The task is to find, among 16 crystals that contain tellurium, a crystal with an effective hole mass of 2.89 mₑ give or take 0.03 mₑ. We work through the candidates one by one, using LDA in GPAW 26.7.0. The atomic positions and cell shapes were relaxed in advance, using PBE. Earlier calculations provide the minimum direct gap of every candidate, as listed here.

```json
[
  {"candidate": "ZnTe", "structure": "wurtzite", "minimum direct gap (eV)": 0.9},
  {"candidate": "Zn3Te2Se", "structure": "Imm2", "minimum direct gap (eV)": 0.7},
  {"candidate": "LiInTeSe", "structure": "I2_12_12_1", "minimum direct gap (eV)": 1.3},
  {"candidate": "Ga2CdTe4", "structure": "I-4", "minimum direct gap (eV)": 0.9},
  {"candidate": "Cu3TeS3Cl", "structure": "R3m", "minimum direct gap (eV)": 0.8},
  {"candidate": "CdTe", "structure": "wurtzite", "minimum direct gap (eV)": 0.4},
  {"candidate": "Zn2TeS", "structure": "P-4m2", "minimum direct gap (eV)": 0.7},
  {"candidate": "Mg6TeSe4S", "structure": "P3m1", "minimum direct gap (eV)": 1.3},
  {"candidate": "ZnPbTeSe", "structure": "P3m1", "minimum direct gap (eV)": 1.4},
  {"candidate": "Mg2TeS", "structure": "P-4m2", "minimum direct gap (eV)": 1.6},
  {"candidate": "CdPbTeSe", "structure": "P3m1", "minimum direct gap (eV)": 1.1},
  {"candidate": "MgPbTeSe", "structure": "P3m1", "minimum direct gap (eV)": 1.8},
  {"candidate": "GaInHgTe4", "structure": "I-4", "minimum direct gap (eV)": 0.5},
  {"candidate": "HfTeO4", "structure": "Cmmm", "minimum direct gap (eV)": 1.7},
  {"candidate": "GeTeO4", "structure": "Cmmm", "minimum direct gap (eV)": 1.5},
  {"candidate": "AlAgTe2", "structure": "I-42d", "minimum direct gap (eV)": 0.8}
]
```

Earlier results show that, for crystals that contain tellurium, the effective hole mass is mostly larger where the minimum direct gap is larger. This is the rule we use to pick candidates.

We begin with ZnPbTeSe, which gives 0.48 mₑ. The result is below the target. We therefore move to a larger minimum direct gap and try HfTeO4 (1.7 eV), which gives 2.90 mₑ. So this crystal is the one we were searching for, and we can stop here.